The question is which of 12 point defects in crystals that contain selenium has a change in volume per atom of -0.629 %, within 0.070 %. The change in volume per atom is calculated with optB88-vdW in CP2K 2026.2, one candidate at a time. Values of the distance to the site's neighbours from earlier calculations are available for all candidates and are given in the table.

```
candidate	crystal structure	defect	mean distance to neighbours (Å)
Se5S	P1	4% Sb	2.6927
HfTaSe4	P-3m1	S-doped, cell of 24 atoms	2.5253
Pb2SeS	R-3m	Sb-doped, cell of 28 atoms	3.1460
WMoSe3S	P3m1	Br-doped, cell of 36 atoms	2.6833
Hf2TeSeS2	Pm	Nb-doped, cell of 24 atoms	2.5666
NbMoTeSe3	P3m1	As-doped, cell of 24 atoms	2.5847
Hf2SeS3	P3m1	In-doped, cell of 24 atoms	2.6427
WMoTeSe3	Cm	As-doped, cell of 24 atoms	2.5500
TiMoSe4	P-6m2	25% Nb	2.6030
NbWSe3S	P3m1	8.33% Bi	2.9652
TiPt2SnSe8	P3m1	Sb-doped, cell of 48 atoms	2.7946
Pt4Se7S	Pm	7.14% As	2.5493
```

In earlier results for point defects in crystals that contain selenium, the distance to the site's neighbours and the change in volume per atom mostly rise together, and this relation guided which candidate came next.

A calculation for Se5S with 4% Sb, the first candidate, yields 0.253 %.

Since the value exceeds the target, the next candidate is S-doped HfTaSe4, whose distance to the site's neighbours is smaller at 2.5253 Å. Its result is -0.792 %.

A straight line through the last two results puts the target at a distance to the site's neighbours of about 2.5514 Å. Of the remaining candidates, As-doped WMoTeSe3 comes closest with 2.5500 Å, and it gives -0.591 %.

This crystal is therefore the one that was sought, and the search ended there.